## Tuning the lattice parameter b of Ga4Mo (Immm) by pressure

Calculations (PET-OMat-S, UPET 0.3.1) are used to find at which pressure the lattice parameter b of Ga4Mo (Immm) equals 5.9169 Å, to within 0.0080 Å. No settings other than 0, 2, 4 and 8 GPa can be run.

A first run at 0 GPa gives 5.9593 Å. The value so far is too high. Since pressure usually shortens the lattice parameters, the next setting was taken on the side this indicates: 2 GPa, which gave 5.9134 Å. This falls within the tolerance, so no further settings were tried. The interpolated setting for 5.9169 Å is about 1.85 GPa.